We want the biaxial strain in the (111) plane at which HfV2O7 (Pa-3) has a density of 3.68 g/cm³, give or take 0.01 g/cm³. The runs below use PBEsol in VASP. You can't pick an arbitrary value here. Runs are possible only at 0, +0.8, +1.6 and +2.4 %.

The first run, at 0 %, gives 3.74 g/cm³. The value so far is too high. Since stretching a crystal usually lowers its density, the next setting to try is +0.8 %, and that gives 3.71 g/cm³. A linear estimate from the last two runs says about +1.60 %. So the next run is at +1.6 %, the nearest available, giving 3.68 g/cm³. That is within the tolerance, so the search stops here.